Using PBE in Quantum ESPRESSO, I searched for the biaxial strain in the (100) plane at which the calculated in-plane stress of NaLiAl2O4 (Pc) equals -3.31 GPa to within 0.20 GPa. Calculations can be carried out only at the following settings: -2, -1, +1 and +2 %.

I started the search at +2 %, which gave 1.38 GPa. Given that more stretching needs more tensile stress, and that the value so far was too high, the appropriate next setting was +1 %. At this setting I found 0.82 GPa. The last step moved in the right direction but not far enough, so I went on to -1 %, which gave -1.45 GPa. From a linear estimate through the last two points, the target should lie at roughly -2.6 %. I chose -2 % as the nearest available setting, which gave -3.20 GPa. This is close enough to -3.31 GPa to fall within the tolerance, so no further runs were needed.

The runs discussed so far are summarised below, in the order in which I made them.

```
strain (%)  in-plane stress (GPa)
2                            1.38
1                            0.82
-1                          -1.45
-2                          -3.20
```